### Maximum zone-centre phonon frequency without LO shift screening across crystals of space group Pm-3m

Among 11 crystals of space group Pm-3m, I searched for a maximum zone-centre phonon frequency without LO shift of 449.69 cm⁻¹ within 20.00 cm⁻¹, running PET-MAD-S 1.6 in UPET for one candidate at a time. The table lists the mean nearest-neighbour distance for each candidate, from previous calculations.

| candidate | mean nearest-neighbour distance (Å) |
|---|---|
| Ca3SbCl3 | 2.97 |
| BaSr3F8 | 2.54 |
| V4N | 2.12 |
| Sc3InN | 2.41 |
| MgNi3C | 2.05 |
| Y4PTe3 | 3.02 |
| La3YC | 2.89 |
| V4P | 2.32 |
| Cd3HgO4 | 2.37 |
| Mg3GaP | 2.62 |
| ScIn3N4 | 2.31 |

The choice is guided by earlier results for crystals of space group Pm-3m, where a larger mean nearest-neighbour distance mostly came with a lower maximum zone-centre phonon frequency without LO shift. I started with ScIn3N4. Result: 502.39 cm⁻¹. Too high, so next a crystal with a larger mean nearest-neighbour distance: Sc3InN (2.41 Å), which gives 452.41 cm⁻¹. This crystal meets the target within the tolerance. Total: two runs.